The task was to find the biaxial strain in the (0001) plane that brought the density of Ta5MoN6 (P-6m2) to 13.74 g/cm³, within 0.04 g/cm³. Calculations were done with r2SCAN in VASP. Runs were possible only at -1.2, 0, +1.2 and +2.4 %.

A first run at 0 % gave 14.01 g/cm³. The value was too high. Since stretching a crystal usually lowers its density, the next run used +2.4 %, which gave 13.48 g/cm³. A linear estimate from the last two runs put the target near +1.2 %, so we ran at +1.2 %, the closest setting available. It gave 13.74 g/cm³. It was within the tolerance, so the search stopped there.